This search covers 15 point defects in crystals that contain carbon. It looks for a defect formation energy of 1.41 eV, within 0.20 eV. Each run is a PET-OMat-S calculation in UPET for a single candidate.

Earlier calculations give the outward shift of the neighbours for every candidate. The table lists them.

| candidate | crystal structure | defect | mean outward shift of neighbours (Å) |
|---|---|---|---|
| Si8GeC7 | Cm | C vacancy (site 1 of 7), cell of 31 atoms | -0.031 |
| Ga2CO | P3m1 | Ga vacancy (next to 3 C and 1 O), cell of 35 atoms | 0.124 |
| MgZrInC | P-6m2 | Mg-on-In antisite (next to 6 In and 6 Zr), cell of 32 atoms | 0.015 |
| Zr2HfCN2 | P-3m1 | C vacancy, cell of 23 atoms | 0.069 |
| Hf2Ti2C3N | R3m | C-on-N antisite, cell of 32 atoms | -0.010 |
| TaWC | P3m1 | Ta vacancy, cell of 26 atoms | 0.021 |
| Zr4WC5 | R-3m | Zr vacancy (site 2 of 2), cell of 29 atoms | 0.121 |
| Si3C | P3m1 | C-on-Si antisite (next to 1 C), cell of 36 atoms | -0.334 |
| HfTiCN | R3m | Ti vacancy, cell of 27 atoms | 0.104 |
| Ti3CN2 | P-3m1 | Ti vacancy (next to 6 N), cell of 23 atoms | 0.073 |
| Ti4Al2CN | P-3m1 | Al vacancy, cell of 31 atoms | -0.004 |
| Zr4Al2CN | P-3m1 | Zr-on-Al antisite, cell of 32 atoms | 0.023 |
| Si2GeC | R3m | Ge vacancy (site 2 of 2), cell of 31 atoms | -0.476 |
| Cs2PtC2 | P-3m1 | C vacancy, cell of 29 atoms | 0.068 |
| Ga2CS | R3m | Ga vacancy (4-fold site), cell of 27 atoms | 0.382 |

Earlier results for point defects in crystals that contain carbon show a trend. Those with a larger outward shift of the neighbours mostly have a higher defect formation energy. This guides the choice of candidates.

1. Run 1: the C vacancy in Cs2PtC2. Result: 4.20 eV.
2. The last result is too high. A crystal with a smaller outward shift of the neighbours is next. This is the C-on-Si antisite in Si3C, with an outward shift of the neighbours of -0.334 Å. It gives 0.23 eV.
3. The value lies below the target. So the next candidate should have a larger outward shift of the neighbours. The C vacancy in Si8GeC7 is chosen, at -0.031 Å. Its result is 3.08 eV.

After three runs, the search is closed without a result. By the guiding rule and the values obtained, the wanted crystal should have an outward shift of the neighbours between -0.334 Å and -0.031 Å. No remaining candidate has an outward shift of the neighbours in that range. The nearest value came from the C-on-Si antisite in Si3C, at 0.23 eV.